Among 13 crystals of space group Pmmm, I want the one whose bulk modulus comes to 154.3 GPa within 7.0 GPa. The bulk modulus is calculated with PBE in CP2K 2026.2, candidate by candidate. I collect the formation energy of each candidate from earlier calculations in the table below.

\begin{tabular}{lr}
\hline
candidate & formation energy (eV/atom) \\
\hline
CsKPdBr4 & -1.312 \\
HfVSi2 & -0.321 \\
HfSiGeSnO8 & -2.090 \\
Ti2NbVSi4 & -0.422 \\
ZrTaSi2 & -0.370 \\
Cs2Ge2I3Br3 & -1.094 \\
SnPb3Se2S2 & -0.514 \\
VWSi2 & -0.073 \\
TaNbMo2 & -0.090 \\
CsPbI2Cl & -1.289 \\
Ti3NbSi2Ge2 & -0.437 \\
TiVSi2 & -0.415 \\
TiAlCoPt & -0.679 \\
\hline
\end{tabular}

In earlier results for crystals of space group Pmmm, formation energies and bulk moduli mostly rise together, a higher formation energy with a higher bulk modulus. That guides which candidate I try.

Run 1 is VWSi2, giving 199.2 GPa. That is above the target. I move to a lower formation energy and take Ti2NbVSi4 (−0.422 eV/atom), which gives 148.1 GPa. This is the crystal sought. Search finished after two runs.